### Search over strain along [001] under uniaxial stress for a wanted minimum direct gap of YScAlN3 (Imm2)

This workflow looks for the strain along [001] under uniaxial stress that brings the minimum direct gap of YScAlN3 (Imm2) to 1.39 eV, allowing a deviation of 0.01 eV, and answers the question with r2SCAN calculations in VASP. The available settings are 0, +1.2, +2.4 and +3.6 %, and runs at any other setting are not possible.

The first run, at 0 %, gives 1.55 eV. With the starting setting at the edge of what is available and its result above the target, the search can only proceed in one direction. It moves to +1.2 %, where the calculation returns 1.50 eV. The linear estimate from the last two runs is about +3.8 %. Taking the nearest available setting, +3.6 %, the calculation gives 1.39 eV. With this, the target of 1.39 eV is met within the tolerance, and no further runs are needed.